**Looking among crystals that contain platinum for one with a given density of states near the Fermi level**

The question is which of 12 crystals that contain platinum has a density of states near the Fermi level of 0.20 states/eV per atom, within 0.03 states/eV per atom. The density of states near the Fermi level is calculated with PBEsol in CP2K, one candidate at a time. Here is the mean nearest-neighbour distance for each candidate, taken from earlier calculations:

| candidate | structure | mean nearest-neighbour distance (Å) |
|---|---|---|
| CoPtSiGe | Pmn2_1 | 2.356 |
| NiPtGe | Amm2 | 2.395 |
| CoPtW2 | Pmm2 | 2.671 |
| VPt3 | Cu3Au type | 2.738 |
| PtGeTeSe | P4/mmm | 2.769 |
| PdPt | P4/mmm | 2.757 |
| Ni2PdPtSi4 | Pm | 2.346 |
| YTaPt2 | Amm2 | 2.752 |
| Pt2Si | I4/mmm | 2.468 |
| PtSe2 | Pnnm | 2.541 |
| TaPtSi4 | Amm2 | 2.557 |
| PtSb | NiAs type | 2.772 |

Earlier results for crystals that contain platinum show that those with a larger mean nearest-neighbour distance mostly have a higher density of states near the Fermi level, which helps guide the choice.

1. I began with PtSb and got a density of states near the Fermi level of 0.45 states/eV per atom.
2. To bring the value down, CoPtW2 is next, as its mean nearest-neighbour distance is smaller (2.671 Å). The result is 0.56 states/eV per atom.
3. Against expectation, CoPtW2 lands further from the target, which shows that mean nearest-neighbour distance isn't the only factor. To bring the value down, PtSe2 is next, as its mean nearest-neighbour distance is smaller (2.541 Å). The result is 0.56 states/eV per atom.
4. Since the result is above the target, I picked NiPtGe, with a smaller mean nearest-neighbour distance of 2.395 Å, and got 0.27 states/eV per atom.
5. The last two results, joined by a straight line, reach the target at a mean nearest-neighbour distance of about 2.360 Å. So next is CoPtSiGe, with 2.356 Å, giving 0.21 states/eV per atom.

Done: CoPtSiGe gives 0.21 states/eV per atom, close enough to 0.20 states/eV per atom, after five runs.